**Searching crystals that contain lead for a target minimum direct gap**

Which of these 11 crystals that contain lead has a minimum direct gap of 1.04 eV, within 0.10 eV? We find out by running PBEsol in GPAW 26.7.0 on one candidate at a time.

From earlier calculations we already have the mean nearest-neighbour distance of each candidate, and we put them in a table.

```
candidate          structure  mean nearest-neighbour distance (Å)
NaPbI3      cubic perovskite                                 3.36
Tl2SnPbI6             P4/mmm                                 3.30
Mg2Pb3SeS4              Imm2                                 2.74
GePbB2O6                 R-3                                 1.55
HfSnPb2O6               P4mm                                 2.14
CaHf2PbO6               Pmm2                                 2.11
CdPb2Te2S              P-3m1                                 2.98
PbS2O5                P2_1/c                                 1.66
ZnPbSe2                 P3m1                                 2.56
PbTiO3                   R3m                                 1.99
ZrTiPb2O6                R3m                                 2.05
```

Among crystals that contain lead, a larger mean nearest-neighbour distance mostly goes with a smaller minimum direct gap, judging by earlier results. That guides our choice here.

We begin with PbS2O5 and get 3.63 eV. Since we're above the target, we try CdPb2Te2S, with its larger mean nearest-neighbour distance of 2.98 Å. It gives 0.60 eV. Fitting a straight line to the last two results, we land at a mean nearest-neighbour distance of roughly 2.79 Å. Among those left, Mg2Pb3SeS4 is closest with 2.74 Å, and it gives 0.98 eV. This crystal meets 1.04 eV, and we need to look no further.